Using PET-OMat-S+D3(BJ) in UPET 0.3.1, I searched 13 crystals that contain tin for an elastic constant C44 of 13 GPa, within 3 GPa, one calculation at a time.

For each candidate, the mean nearest-neighbour distance is known from earlier calculations. Here are the values.

```
candidate          mean nearest-neighbour distance (Å)
SnC (zinc blende)                               2.1837
TiSi8SnC10 (R3m)                                1.8981
ZnSnS3 (P3m1)                                   2.4462
Rb2SnBr6 (Fm-3m)                                2.8918
Pt2SnS6 (P-3m1)                                 2.4533
Li2WSnO6 (R3)                                   1.9509
PtSn2SeS5 (P3m1)                                2.5390
VSnS4 (P3m1)                                    2.4687
GeSn5C4 (I-4)                                   2.2410
SnSeS (P-3m1)                                   2.6448
SnPbCl6 (R3)                                    2.5218
Sn3N4 (I-43d)                                   2.0690
ZnSnS3 (R-3)                                    2.3335
```

To pick the next candidate, I leaned on a pattern seen in earlier results for crystals that contain tin: where the mean nearest-neighbour distance is larger, the elastic constant C44 is mostly lower. The search opens with SnSeS, whose elastic constant C44 turns out to be 8 GPa. Falling short of the target, I turned to a crystal with a smaller mean nearest-neighbour distance, PtSn2SeS5 at 2.5390 Å. It gives 12 GPa. That meets the target of 13 GPa, so this crystal is the one.